## Finding the strain along [110] under uniaxial stress at which InP (zinc blende) reaches a target mean nearest-neighbour distance

This section determines which strain along [110] under uniaxial stress brings the mean nearest-neighbour distance of InP (zinc blende) to 2.5411 Å within 0.0006 Å, using Vashishta in LAMMPS 22 Jul 2025. Calculations are available only at -2.25, -1.5, -0.75 and 0 %.

Beginning at -0.75 %, the calculation returns 2.5367 Å.

So far the value is too low. It is known that stretching a crystal usually moves its atoms apart. The next run accordingly used 0 % and obtained 2.5411 Å. This lies within the tolerance, and the search ends after two runs.